Question: at which share of Se replaced by S does the band gap of As2Se3 (single layer) reach 1.83 eV, within 0.03 eV? We answer it with calculations using PBEsol in VASP 6.6.1. The available settings are 0, 33.3, 50, 83.3 and 100 %. There are no runs at any other setting.

At 33.3 %, the result is 1.51 eV.

50 % next, since the result is too low and a single run shows no direction. It gives 1.62 eV.

A straight line through the last two runs reaches the target at about 82 %. The nearest available setting is 83.3 %, which gives 1.83 eV.

That is within the tolerance, so the search stops here.